### Tuning the density of K2Zn6O7 (P4_2/mnm) by biaxial strain in the (001) plane

The density of K2Zn6O7 (P4_2/mnm) is to reach 5.00 g/cm³, within 0.01 g/cm³, by a suitable choice of biaxial strain in the (001) plane. Calculations with PBEsol in VASP find it. Only the settings -2.4, -1.6, -0.8 and 0 % can be used for runs.

Start at 0 %: the result is 4.97 g/cm³. With the value too low and given that stretching a crystal usually lowers its density, the search moves to -1.6 %. Result: 5.05 g/cm³.

By a straight line through the last two runs, the target lies at about -0.60 %. Running -0.8 %, the closest available, yields 5.01 g/cm³. This is within the tolerance, and the search stops here, after three runs.